This study searches for the share of Si replaced by Sn that brings the volume per atom of SiGe3 (Cm) to 25.129 Å³, to within 0.300 Å³, using PBEsol calculations in GPAW. Runs can be performed at 0, 33.3, 66.7 and 100 %, and at no settings in between.

We start at 0 %, where the calculation yields 22.144 Å³. The opening run sat at one end of the available settings, and the value it produced was too low. The remaining candidates all lie on one side, so 66.7 % comes next. Its result is 24.404 Å³. A linear estimate from the last two results places the target near 88 %, so the next run is at 100 %, the closest available setting. It yields 25.659 Å³. Both neighbouring settings, 66.7 % and 100 %, miss the tolerance, although the target of 25.129 Å³ lies between their results. The search therefore reports 100 % as the closest, with 25.659 Å³. Interpolating linearly between the two results gives an estimate of about 86 %.